Searching crystals of space group R-3m that contain oxygen for a target maximum atomic spin moment

Among 8 crystals of space group R-3m that contain oxygen, we look for one with a maximum atomic spin moment of 2.775 μB within 0.060 μB. LDA calculations in VASP handle one candidate after the other. Earlier calculations give the mean nearest-neighbour distance of each candidate, listed below.

| candidate | mean nearest-neighbour distance (Å) |
|---|---|
| Mn2CO | 1.9924 |
| FeNi3Ag2O8 | 1.9203 |
| CoO | 2.0459 |
| VOF | 2.0412 |
| Li2FeNi3O8 | 1.8732 |
| NaCrO2 | 2.0668 |
| Fe2CO | 1.9664 |
| Cr2CO | 1.9837 |

Among crystals of space group R-3m that contain oxygen, a larger mean nearest-neighbour distance mostly goes with a larger maximum atomic spin moment, according to earlier results. The search uses this to pick candidates.

First, we calculate Mn2CO and obtain 2.479 μB. Since the value is too low, we move to a larger mean nearest-neighbour distance and calculate VOF (2.0412 Å), which yields 1.901 μB. Against the rule of thumb, VOF lands further from the target. The mean nearest-neighbour distance alone does not decide the outcome. To raise the value, the next candidate is NaCrO2, with a larger mean nearest-neighbour distance of 2.0668 Å. It gives 2.783 μB. That matches the target of 2.775 μB within the tolerance, and the search ends after three runs.